Using VASP and SCAN, the mean nearest-neighbour distance of 9 crystals of space group F-43m is calculated candidate by candidate until one reaches 2.1947 Å within 0.0500 Å. For every candidate, the mean atomic mass is known in advance:

\begin{tabular}{lr}
\hline
candidate & mean atomic mass (u) \\
\hline
TiSiO4 & 23 \\
KAl2Ga & 41 \\
ZrSiO4 & 31 \\
HfSiO4 & 45 \\
BaSrZrNbO6 & 51 \\
MgCdAuSn & 113 \\
InAu4Sb & 171 \\
Li2AlAg & 37 \\
Li2GaAu & 70 \\
\hline
\end{tabular}

Since earlier results for crystals of space group F-43m show that a higher mean atomic mass mostly comes with a larger mean nearest-neighbour distance, the mean atomic mass serves as a guide.

1. We begin with ZrSiO4 and obtain 1.6723 Å.
2. Too low, then. Next is Li2GaAu, whose mean atomic mass of 70 u is higher, and it yields 2.6431 Å.
3. A straight line through the last two results puts the target at a mean atomic mass of about 52 u. Of the remaining candidates, BaSrZrNbO6 (51 u) comes nearest and gives 2.2205 Å.

That result matches the target of 2.1947 Å, and the search stops after three runs.